**Looking through crystals that contain hafnium for a given electronic permittivity**

I am looking for a crystal among 9 crystals that contain hafnium whose electronic permittivity is 4.6, within 0.1. Each candidate is calculated in turn with PBEsol in the unnamed plane-wave code.

Below, the candidates are listed with their band gap, taken from earlier calculations.

```
candidate,structure,band gap (eV)
Lu2MgHfO6,R3,4.48
BaSrHf2O6,Imm2,3.91
Cs4HfGeCl12,R-3m,2.56
HfSiO4,F-43m,4.90
Cs2HfI6,Fm-3m,2.02
HfGeO4,I4_1/a,4.21
Zr3HfO8,C222,3.98
ZrHf3O8,P2/m,3.77
MgHfF6,R-3,7.58
```

Among crystals that contain hafnium, the band gap and the electronic permittivity have mostly moved in opposite directions in earlier results: where the band gap is larger, the electronic permittivity is usually lower. The search uses this as a guide.

First candidate: HfSiO4, with an electronic permittivity of 2.3. That is too low, so the next candidate should have a smaller band gap: Cs2HfI6, with 2.02 eV. It gives 4.5. This is the crystal that was looked for, so the search ends here.